**Searching among films with (001) faces for a chosen ionisation energy**

The aim is to find which of 13 films with (001) faces has an ionisation energy of 5.976 eV, within 0.090 eV. The ionisation energy is calculated for one candidate at a time, with PBEsol in Quantum ESPRESSO.

The mean nearest-neighbour distance of each candidate is known from earlier calculations. The following table lists these values.

```
candidate     crystal structure                    film  mean nearest-neighbour distance (Å)
PdAs2(001)                 Pa-3                   6.0 Å                                 2.40
ScNbO4(001)                P2/c                  10.1 Å                                 1.92
SiGeN2O(001)               P2_1                  14.4 Å                                 1.70
PtP2(001)                  Pa-3                   5.7 Å                                 2.21
TiSiO4(001)                P2/c                   6.7 Å                                 1.79
ZrGeSO3(001)                  –  10 Å, S at the surface                                 1.91
KSbO2(001)                 C2/c                   6.9 Å                                 2.15
LiAlO2(001)            P4_12_12                   9.4 Å                                 1.77
MgC2(001)                I4/mmm                  14.1 Å                                 1.57
SiO2(001)              P4_32_12                   4.6 Å                                 1.57
ZnWO4(001)                    –   7 Å, O at the surface                                 1.85
RuTe2(001)                 Pa-3                   6.4 Å                                 2.57
PbS(001)              rock salt                  17.7 Å                                 2.79
```

Earlier results for films with (001) faces show that those with a larger mean nearest-neighbour distance mostly have a lower ionisation energy. This guides the choice of candidates. Beginning with PbS(001), the calculated ionisation energy is 4.424 eV. A result that is too low calls for a smaller mean nearest-neighbour distance. The candidate PtP2(001) has 2.21 Å. It yields 5.433 eV. A straight line through the last two results puts the target at a mean nearest-neighbour distance of about 1.90 Å. Of the crystals left, ZrGeSO3(001) comes nearest (1.91 Å) and gives 6.022 eV. The target was 5.976 eV, and this result lies within the tolerance. This crystal is therefore the one that was sought.